# Searching among films that contain sulfur for a chosen ionisation energy

Calculations with PBEsol in VASP 6.6.1 are made one candidate at a time, to find which of 10 films that contain sulfur has an ionisation energy of 5.51 eV, within 0.07 eV.

For every candidate, the mean nearest-neighbour distance is known from previous calculations:

```
candidate	crystal structure	film	mean nearest-neighbour distance (Å)
RbAuS(100)	Cmcm	9.9 Å	2.633
Zn2BeSeS2(11-20)	P3m1	7.5 Å	2.193
Mg3Se2S(100)	I-4m2	8.3 Å	2.461
Mg2SeS(100)	Pmmn	9.4 Å	2.536
ZnCdSeS(11-20)	R3m	4.1 Å	2.334
MgCd3Se3S(11-20)	R3m	4.2 Å	2.503
MgZnCd2S4(010)	Cm	10.0 Å	2.377
PbS(001)	rock salt	11.8 Å	2.728
Cd5Te2SeS2(11-20)	R3m	6.5 Å	2.563
MgZn3SeS3(010)	Cm	9.7 Å	2.317
```

A useful pattern holds for films that contain sulfur in earlier results: a larger mean nearest-neighbour distance mostly comes with a lower ionisation energy.

First up is PbS(001), with a result of 4.44 eV. Below the target, then. Next in line is MgCd3Se3S(11-20), chosen for its smaller mean nearest-neighbour distance of 2.503 Å, and it gives 5.96 eV. Joining the last two results with a straight line points to a mean nearest-neighbour distance of roughly 2.570 Å. That makes Cd5Te2SeS2(11-20), with 2.563 Å, the next choice. It returns 5.53 eV. That meets the target: Cd5Te2SeS2(11-20) gives 5.53 eV, after three runs in all.